# LaB2ClO4 (P-1): adjusting pressure to obtain a required lattice parameter a

The aim is to find the pressure at which LaB2ClO4 (P-1) attains a lattice parameter a of 4.23 Å (tolerance 0.01 Å). Calculations with PBEsol in VASP 6.6.1 are used to answer this. The runs were restricted to 0, 4, 8 and 12 GPa, and no other settings can be evaluated.

The search begins at 8 GPa, which gives 4.16 Å. At this stage the result is too low. It is known that pressure usually shortens the lattice parameters. The search therefore moves to 4 GPa, where the value is 4.19 Å. On a linear estimate from the last two runs, about −1.3 GPa is required. The run at 0 GPa, closest to this, gives 4.23 Å. With this result inside the tolerance, the search stops.